### Search over biaxial strain in the (001) plane for a set density of WMo2 (Fmmm)

The task is to find the biaxial strain in the (001) plane for which the density of WMo2 (Fmmm) equals 12.981 g/cm³, allowing 0.010 g/cm³. Runs are done with SevenNet-l3i5 in SevenNet 0.13.0. Calculations are limited to the settings -1.5, -0.75, 0, +0.75 and +1.5 %.

Starting at -0.75 % gives 13.038 g/cm³.

0 % next, because the value is too high and stretching a crystal usually lowers its density. Result: 12.988 g/cm³. That meets the target of 12.981 g/cm³ within tolerance. No further runs needed.